## K2Zn6O7 (P4_2/mnm): finding the right biaxial strain in the (001) plane for a target band gap

At which biaxial strain in the (001) plane does the band gap of K2Zn6O7 (P4_2/mnm) come to 2.662 eV, give or take 0.004 eV? We answer this with HSE06@PBE runs in GPAW. The structures used here were relaxed with r2SCAN first. The available settings are limited to -2.4, -1.6, -0.8 and 0 %, and the answer must be sought among these.

The first run, at -1.6 %, gives 2.630 eV.

That falls short, but one run isn't enough to pick a direction. At -0.8 % we get 2.596 eV.

From a straight line through the two latest results, the target should be near -2.35 %. At -2.4 %, the closest option, the result is 2.663 eV.

Close enough to 2.662 eV, so we're done.